**A search for a target Poisson's ratio of PdO (P4_2/mmc) by adjusting the pressure**

Calculations with PBEsol in Quantum ESPRESSO 7.5 are used to find the pressure at which PdO (P4_2/mmc) has a Poisson's ratio of 0.431, to within 0.002. At settings other than 0, 5, 10 and 15 GPa, no runs could be done.

A first run at 0 GPa results in 0.417. With the first run at the limit of the range and its value too low, only the settings on the far side were left to try. 5 GPa came next and gave 0.432. This is within the tolerance, so the search ended after two runs.